# Searching crystals that contain carbon for a given maximum zone-centre phonon frequency without LO shift

This entry searches 9 crystals that contain carbon for one with a maximum zone-centre phonon frequency without LO shift of 616.54 cm⁻¹, within 10.00 cm⁻¹. Each candidate is calculated in turn with PBE in GPAW 26.7.0.

Below is the mean atomic mass of each candidate, known beforehand.

| candidate | mean atomic mass (u) |
|---|---|
| SiGe2C3 (Cm) | 34.90 |
| Ta2SeC (P-6m2) | 113.22 |
| ZrTaC2 (P4/mmm) | 74.05 |
| Ge3C (Cm) | 57.48 |
| HfTi2C3 (I4/mmm) | 51.71 |
| TaC (WC type) | 96.48 |
| TaC (rock salt) | 96.48 |
| TiTaC2 (P4/mmm) | 63.21 |
| HfTaC2 (P4/mmm) | 95.87 |

The choice here is guided by earlier results for crystals that contain carbon, where a higher mean atomic mass has mostly come with a lower maximum zone-centre phonon frequency without LO shift.

The search starts with SiGe2C3, which gives 917.30 cm⁻¹. That is too high, so the next candidate has a higher mean atomic mass: TaC (WC type), with 96.48 u. It gives 501.90 cm⁻¹. A linear estimate from the last two results points to a mean atomic mass of about 79.49 u. ZrTaC2, at 74.05 u, is the nearest of those left, and its result is 616.14 cm⁻¹. This crystal is within the tolerance, and the search is complete.